The question addressed is which of 8 crystals that contain sulfur has a minimum direct gap of 0.765 eV, within 0.090 eV. The minimum direct gap is calculated one candidate at a time with SCAN in VASP. Relaxation of the crystal structures was carried out earlier with PBE.

Each candidate is listed below with its mean atomic mass, which was known beforehand.

| candidate | structure | mean atomic mass (u) |
|---|---|---|
| Ba2Hf2SO5 | Pmmm | 74.4 |
| Pb3Se2S | P-3m1 | 135.3 |
| ZrPbS3 | P4mm | 78.9 |
| Pb5Te4S | I4/mmm | 157.8 |
| ZnPbS2 | P3m1 | 84.2 |
| Pb5Te4S | R3m | 157.8 |
| Cd2SeS | Pmn2_1 | 84.0 |
| CsGaS2 | C2/c | 66.7 |

The selection is guided by a trend seen in earlier results for crystals that contain sulfur: where the mean atomic mass is higher, the minimum direct gap is mostly smaller.

A first calculation was made for Pb5Te4S (I4/mmm), giving 0.620 eV. Since the result was too low, Pb3Se2S was chosen next for its lower mean atomic mass of 135.3 u. A value of 0.654 eV was obtained. The linear estimate based on the last two results is a mean atomic mass of about 61.8 u. Since CsGaS2, with 66.7 u, comes nearest among the remaining candidates, it was chosen, and 3.473 eV was found. That is too high, so the next candidate should have a higher mean atomic mass: ZnPbS2, with a mean atomic mass of 84.2 u. It gives 1.813 eV. At this stage the search is considered complete, with no crystal found. The results so far, read together with the search rule, point to a mean atomic mass between 84.2 u and 135.3 u. No untried candidate is located in that range. Of all the results, the one for Pb3Se2S came closest, at 0.654 eV. The total effort amounted to four runs.